At which pressure does the volume per atom of Zr2Ti2NbN5 (Immm) reach 10.310 Å³, within 0.030 Å³? Calculations with PBEsol in VASP are used to find out. Runs can be done only at 0, 4, 8 and 16 GPa, and at no other settings.

We start at 4 GPa, which gives 10.460 Å³. 8 GPa comes next, because the value is too high and pressure lowers the volume per atom. This run gives 10.327 Å³. That is within tolerance of the target, so the search stops here after two runs.